# Ga3InSb4 (R3m) with the pressure varied to match a required volume per atom

We wanted to find the pressure at which the volume per atom of Ga3InSb4 (R3m) came to 29.71 Å³, within 0.20 Å³, and answered this with PBE+D3(BJ) calculations in VASP. Only 0, 2, 4 and 8 GPa were open to calculation, so the answer had to be chosen from among these values.

At 0 GPa, the first calculation gave 30.37 Å³.

The result so far was too high. Since pressure lowers the volume per atom, the next run used 2 GPa, which gave 29.22 Å³.

Between 0 GPa and 2 GPa there were no further settings to try. The target, 29.71 Å³, lay between their results, and both missed it by more than the tolerance. The closest result was 29.22 Å³, from 2 GPa. A linear interpolation reached the target at about 1.1 GPa.